At which share of Sb replaced by Bi does the gap between filled and empty levels of Al2Ga3Sb5 (I-4m2) reach 0.20 eV, within 0.01 eV? We answer this with PBE calculations in VASP. We can only run the calculations at 0, 4, 10 and 20 %.

We start at 10 %. The result is 0.08 eV. The result is below the target. A single run cannot tell the direction, so the next one is at 0 %. It gives 0.23 eV. The target lies between the results at 0 % and 10 %. So we try 4 %, between them. It gives 0.20 eV. The result meets the tolerance. We stop here.